Using mBJ in VASP, we calculate the effective hole mass of LaSF (P4/nmm) at several values of the biaxial strain in the (001) plane until it reaches 1.288 mₑ, within 0.008 mₑ. The crystal structures had been relaxed beforehand with a different method, PBEsol. Calculations are available only at -0.5, 0, +0.5 and +1 %, so the answer has to be chosen from among these settings.

The first run, at 0 %, gives 1.359 mₑ.

That lies above the target. To learn which way to move, we add a run at +1 %, which gives 1.242 mₑ.

Taking the last two runs as points on a straight line puts the target at roughly +0.61 %. Running at +0.5 %, as near to that as the settings allow, gives 1.283 mₑ.

This is within the tolerance, so the search ends here after three runs.